## Adjustment of the net spin moment per atom of FeSn2 (I4/mcm) by variation of thickness of a film with (101) faces

At which thickness of a film with (101) faces does FeSn2 (I4/mcm) attain a net spin moment per atom of 0.707 μB, within 0.008 μB? The question was addressed by a series of LDA calculations in GPAW. Prior to these calculations, the structures had been relaxed using PBEsol. Calculations are available only at 4.1, 6.1, 8.1 and 10.2 Å.

The first run, at 6.1 Å, gave 0.603 μB. The value falls short of the target, and with a single point the direction of change is unknown. A second calculation at 10.2 Å gave 0.549 μB.

This moved away from the target. The direction was therefore reversed, and 4.1 Å gave 0.711 μB. The required value of 0.707 μB is reproduced within the tolerance. No further settings were tried.